The question here concerns MgZn2O3 (Cm): for what strain along [100] under uniaxial stress is its volume per atom equal to 12.41 Å³, within 0.01 Å³? I address it with PBE, as implemented in VASP. The available data are limited to the settings 0, +0.8, +1.6 and +2.4 %.

The first run, at 0 %, gives 12.32 Å³. The value so far is too low. Since stretching a crystal usually gives it more volume, I move to +0.8 %, which gives 12.35 Å³. The straight line through the previous two results meets the target near +2.40 %. I chose +2.4 % as the closest setting and obtained 12.41 Å³. That is close enough to 12.41 Å³, and the search is complete.